# Biaxial strain in the (0001) plane as a control on the volume per atom of AlGa2Sb2P (P3m1)

This search targets a volume per atom of 26.503 Å³, within 0.040 Å³, for AlGa2Sb2P (P3m1). The variable is the biaxial strain in the (0001) plane, and PBEsol calculations in VASP 6.6.1 supply each value. We restrict the runs to 0, +0.75, +1.5 and +2.25 %, and no intermediate settings are computed.

A first run at 0 % returns 25.928 Å³. The value so far is too low. Since stretching a crystal usually gives it more volume, the search moves to +0.75 %, which gives 26.218 Å³. The linear estimate from the last two runs points to about +1.49 %. We run the nearest available setting, +1.5 %, and obtain 26.511 Å³. This is within the tolerance of the target value, so the search ends.

The runs discussed above appear in order in the following table.

```
strain (%)	volume per atom (Å³)
0	25.928
0.75	26.218
1.5	26.511
```